# Target mean nearest-neighbour distance for Si (diamond): search over shear strain between [001] and [110]

Goal: a mean nearest-neighbour distance of 2.3430 Å for Si (diamond), within 0.0010 Å, by varying the shear strain between [001] and [110]. All runs use PET-OMat-S in UPET. Runs are possible only at 0, +1.5, +3 and +4.5 %.

Run 1 at 0 %: 2.3670 Å. The first run used an end of the available range and gave a value above the target. Only settings on one side remain, so +1.5 % is run next. It gives 2.3591 Å. The last two runs give a linear estimate of about +4.6 %, so the next run is at +4.5 %, the nearest available setting. It gives 2.3433 Å. The result lies within the tolerance of the target, and the search stops after three runs.